Runs with PBE in VASP 6.6.1 determine at which strain along [100] under uniaxial stress the uniaxial stress of SiGeSn2O8 (Pmmm) comes to 4.8 GPa, within 0.5 GPa. The available settings are limited to -1.6, -0.8, +0.8 and +1.6 %.

At −0.8 % the result is −2.5 GPa. The current value is too low. It is known that more stretching needs more tensile stress. The next setting is therefore +1.6 %, giving 4.7 GPa. The result is within the tolerance, and the search stops.